On the biaxial strain in the (11-20) plane required for a prescribed strain normal to the plane of GaP (R-3m)

The target is a strain normal to the plane of -0.67 % for GaP (R-3m), within 0.07 %. The corresponding biaxial strain in the (11-20) plane is located by a sequence of MACE-MPA-0+D3(BJ) calculations in MACE. Calculations can be carried out only at -1, -0.5, +0.5 and +1 %.

Starting at -1 %, the calculation returns 0.73 %. The current value is too high. It is known that a crystal that is stretched in a plane usually gets thinner across it. The search therefore moves to -0.5 %, which yields 0.36 %.

A straight line through the last two runs reaches the target at about +0.89 %. The nearest available setting, +1 %, gives -0.69 %. Since this is within the tolerance, the search terminates here, having required three runs.

For reference, the runs described above are tabulated below in the sequence in which they were carried out.

| strain (%) | normal strain (%) |
|---|---|
| -1 | 0.73 |
| -0.5 | 0.36 |
| 1 | -0.69 |